We want to find the uniaxial strain along z at which KMgF3 (cubic perovskite) has a pressure of -1.19 GPa, give or take 0.07 GPa. To get there, we run PBEsol in the unnamed plane-wave code. We can only run it at +0.6, +1.8, +2.4 and +3 %, so those are the settings to pick from.

Our first run is at +2.4 %, and it comes out at -1.56 GPa. We know that stretching a crystal lowers the pressure in it. With the current value too low, the sensible next step is +0.6 %, and that gives -0.42 GPa. The linear estimate from the last two runs puts the target at about +1.82 %. At +1.8 %, the nearest option, we get -1.20 GPa. That's within the tolerance of the target, so we can stop here.